Finding the pressure that gives SrCaTi2O6 (P4/mmm) a set lattice parameter a

Target: a lattice parameter a of 3.9149 Å for SrCaTi2O6 (P4/mmm), within 0.0030 Å. Calculations with PET-OMat-S in UPET search over pressure. The search is limited to runs at 0, 2.5, 5 and 7.5 GPa.

Starting at 7.5 GPa gives 3.8639 Å. So far the result is too low, and pressure usually shortens the lattice parameters. The search therefore moves to 5 GPa: 3.8802 Å. On a straight line through the last two points, the target lies at about -0.3 GPa. A run at the nearest setting, 0 GPa, gives 3.9161 Å. That meets the target of 3.9149 Å within tolerance. The search stops here, after three runs.